Among 11 crystals that contain niobium, we look for one with a maximum zone-centre phonon frequency without LO shift of 637.02 cm⁻¹, within 10.00 cm⁻¹, calculating the maximum zone-centre phonon frequency without LO shift with PBEsol in the unnamed code for one candidate at a time.

Each candidate's mean nearest-neighbour distance is already available from earlier calculations, and we list these values here.

```json
[
  {"candidate": "NbMoSiC", "structure": "P3m1", "mean nearest-neighbour distance (Å)": 2.2908},
  {"candidate": "TaNb2Re", "structure": "P2/m", "mean nearest-neighbour distance (Å)": 2.7359},
  {"candidate": "TaNbVN3", "structure": "P-6", "mean nearest-neighbour distance (Å)": 2.0491},
  {"candidate": "ZrNbO4", "structure": "C2/m", "mean nearest-neighbour distance (Å)": 2.0084},
  {"candidate": "HfNbSi2", "structure": "Immm", "mean nearest-neighbour distance (Å)": 2.6272},
  {"candidate": "TaNb2CN2", "structure": "P3m1", "mean nearest-neighbour distance (Å)": 2.2135},
  {"candidate": "TaNb2MoC2", "structure": "P3m1", "mean nearest-neighbour distance (Å)": 2.1524},
  {"candidate": "Nb2VSi6", "structure": "C222", "mean nearest-neighbour distance (Å)": 2.5182},
  {"candidate": "ZrHf2NbN4", "structure": "P4/mmm", "mean nearest-neighbour distance (Å)": 2.2194},
  {"candidate": "Ti2NbAl5", "structure": "P4/mmm", "mean nearest-neighbour distance (Å)": 2.7633},
  {"candidate": "NbAl3", "structure": "I4/mmm", "mean nearest-neighbour distance (Å)": 2.7035}
]
```

We are guided by earlier results for crystals that contain niobium, in which a larger mean nearest-neighbour distance mostly came with a lower maximum zone-centre phonon frequency without LO shift.

Calculating TaNbVN3 first, we find a maximum zone-centre phonon frequency without LO shift of 708.24 cm⁻¹.

Since the value is too high, the next candidate should have a larger mean nearest-neighbour distance. We chose TaNb2MoC2, with 2.1524 Å, and found 655.36 cm⁻¹.

Following a straight line through the previous two results, the target lies at a mean nearest-neighbour distance of about 2.1882 Å. We therefore take TaNb2CN2, whose mean nearest-neighbour distance of 2.2135 Å is closest among the rest, and obtain 684.47 cm⁻¹.

TaNb2CN2 does not follow the rule of thumb: its result lies further from the target, so the mean nearest-neighbour distance is not the whole story. The search continues. Being above the target, this calls for a candidate with a larger mean nearest-neighbour distance. NbMoSiC, at 2.2908 Å, gives 635.89 cm⁻¹.

That result lies within the tolerance, which makes this crystal the one sought. The search took four runs in total.